Status of the search among point defects in crystals that contain silicon for a wanted substitution energy

I have 10 point defects in crystals that contain silicon to choose from, and I want one with a substitution energy of 8.982 eV within 0.200 eV. I compute the substitution energy for one candidate at a time, with r2SCAN in the unnamed plane-wave code.

I start from earlier calculations, which give the change in volume per atom for every candidate:

```
candidate    crystal structure                      defect  change in volume (%)
ZnCu2SiS4               Pmn2_1  Ge-doped, cell of 32 atoms                   0.9
W2Si3Ge                   Cmmm  Nb-doped, cell of 24 atoms                   1.0
YSi3                    I4/mmm  Sn-doped, cell of 32 atoms                   2.1
Si5Sn3                     R3m  In-doped, cell of 32 atoms                  -0.1
MoSi3C4                     Cm   P-doped, cell of 32 atoms                  -0.4
MgZnSiGeO6                  R3  Sb-doped, cell of 40 atoms                   6.4
ZrSiC2                     R3m  Ga-doped, cell of 28 atoms                   1.2
MoSiSn                  P3_212  Bi-doped, cell of 27 atoms                   1.6
Si4Ge3Sn4C5                 Pm   N-doped, cell of 32 atoms                   0.2
In2Si2O7                  C2/m  Hg-doped, cell of 33 atoms                   1.1
```

For point defects in crystals that contain silicon, the substitution energy is mostly higher where the change in volume per atom is larger, according to earlier results. This guided my choice. Starting with Hg-doped In2Si2O7, I get 5.322 eV for the substitution energy. Since the result is too low, I moved to Bi-doped MoSiSn, whose change in volume per atom is larger at 1.6 %. The result is 1.942 eV. Against the rule of thumb, Bi-doped MoSiSn took the result further from the target. The change in volume per atom is clearly not the only factor, and the search goes on. Since the result is too low, I moved to Sb-doped MgZnSiGeO6, whose change in volume per atom is larger at 6.4 %. The result is 9.027 eV. With this result, I have found the crystal I was looking for, after three runs.